Searching sheets that contain oxygen for a wanted ionisation energy

The goal is an ionisation energy of 4.45 eV, within 0.10 eV. The candidates are 11 sheets that contain oxygen. We calculate them one after the other with r2SCAN+rVV10, using the unnamed plane-wave code.

Earlier calculations give the mean nearest-neighbour distance of each candidate. The table lists them.

```
candidate          form  mean nearest-neighbour distance (Å)
MoO3           2 layers                                 1.75
ZnMoO4     single layer                                 1.83
MgTiO3     single layer                                 1.91
SnO            4 layers                                 2.11
PdN2O6         2 layers                                 1.33
V2O5       single layer                                 1.68
ZnPb2O3    single layer                                 2.15
ZnWO4      single layer                                 1.84
TiGeO3     single layer                                 1.91
CoMoTeO6       2 layers                                 1.85
CrClO          3 layers                                 2.09
```

For sheets that contain oxygen, earlier results show that a larger mean nearest-neighbour distance mostly goes with a lower ionisation energy. We use this to pick the next candidate.

We start with ZnWO4. Its ionisation energy comes out as 7.94 eV. The result is too high. Next comes a crystal with a larger mean nearest-neighbour distance. We take ZnPb2O3 (2.15 Å) and get 4.38 eV. This is the crystal we were looking for.